**Screening crystals that contain palladium for a target density**

The aim is to find, among 15 crystals that contain palladium, a crystal whose density is 10.25 g/cm³, to within 0.50 g/cm³. Candidates are calculated one after the other using PBE in the unnamed plane-wave code. For every candidate, the mean atomic mass is known in advance. Here it is:

\begin{tabular}{lrr}
\hline
candidate & structure & mean atomic mass (u) \\
\hline
Na2Pd & CdI2 type & 50.80 \\
Li3NiPd & Pm-3m & 37.19 \\
PdGe2 & R-3m & 83.89 \\
PdRh2 & fluorite & 104.08 \\
Ba3PdOs & P6\_3/mmc & 141.73 \\
ZrPdSe3 & cubic perovskite & 86.91 \\
Ag2PdS2 & Pnnm & 77.26 \\
Pd3C & Cu3Au type & 82.82 \\
AgPdCl3 & P6\_3/mmc & 64.13 \\
CrPdN2 & R-3m & 46.61 \\
PdGe3F4 & Pm-3m & 50.04 \\
PdRe & WC type & 146.31 \\
CoPdO2 & P4\_2/mnm & 49.34 \\
ZrPd3Ge2 & P4/mmm & 92.62 \\
PdPt & R-3m & 150.75 \\
\hline
\end{tabular}

Among crystals that contain palladium, a higher mean atomic mass has mostly gone with a higher density in earlier results. That is a useful guide for picking the next candidate. First up is PdGe2, with a result of 7.46 g/cm³. That is too low, so the next candidate has a higher mean atomic mass: PdRh2, with 104.08 u. It gives 10.06 g/cm³. That matches 10.25 g/cm³ within the tolerance, so this crystal is the one sought, found after two runs.